# Finding the biaxial strain in the (110) plane at which WO3 (ReO3 type) reaches a set density

For WO3 (ReO3 type), the density depends on the biaxial strain in the (110) plane. Runs with PBE in SIESTA find the biaxial strain in the (110) plane that gives 6.86 g/cm³, within 0.01 g/cm³. The available settings are -0.75, 0, +0.75 and +1.5 %. No other setting can be run.

First run at 0 %. Result: 6.82 g/cm³.

Result so far: too low. From physics, stretching a crystal usually lowers its density. The search therefore continues with -0.75 %, which gives 6.89 g/cm³.

The search ends without a match. The target 6.86 g/cm³ lies between the results for -0.75 % and 0 %. These are neighbouring settings. Both results miss the tolerance. Setting -0.75 % comes closest, at 6.89 g/cm³. Linear interpolation gives about -0.43 %.